Tuning the volume per atom of AlGaInN3 (P3m1) by biaxial strain in the (0001) plane

This search looks for the biaxial strain in the (0001) plane that gives AlGaInN3 (P3m1) a volume per atom of 12.10 Å³, within 0.03 Å³. All runs use PBEsol in VASP 6.6.1. The available settings are -1.5, -0.75, 0, +0.75 and +1.5 %. No others can be run.

The first run is at 0 %. It gives 12.38 Å³.

Current value: too high. Since stretching a crystal usually gives it more volume, the search moves toward -1.5 %. The run at -1.5 % gives 12.11 Å³. This lies within the tolerance. The search ends.